The aim is to find, among 9 crystals of three elements, one with a minimum direct gap of 1.855 eV, within a tolerance of 0.100 eV. The calculations use PBE in CP2K and are done one candidate at a time. The crystal structures were relaxed beforehand with a different method, r2SCAN. Before the search, we already know the mean atomic mass of each candidate, as listed below.

```
candidate,structure,mean atomic mass (u)
ZrSi3O8,P3,25.3
YAlO3,cubic perovskite,32.8
Sc2Ti2O7,C2/m,27.1
SnSiO4,P321,35.1
La3LuO6,Cm,68.8
CuBiBr4,R-3m,98.7
SiGeO4,P6_3mc,27.5
HfTi3O8,P2,37.5
CaTi2O5,Cmcm,27.0
```

Among crystals of three elements, a higher mean atomic mass has mostly gone with a smaller minimum direct gap in earlier results. We use this to pick the next candidate.

First we calculate ZrSi3O8, which gives 5.097 eV.

Since the result exceeds the target, the next choice is CuBiBr4, whose mean atomic mass of 98.7 u is higher. It yields 0.729 eV.

Since the value falls short of the target, La3LuO6 was taken next because of its lower mean atomic mass of 68.8 u. The result is 3.946 eV.

No candidate was found. Going by the results collected and the rule used to choose candidates, a crystal that meets the target would have a mean atomic mass between 68.8 u and 98.7 u. None of the candidates still untried falls there. The best result, 0.729 eV, belongs to CuBiBr4.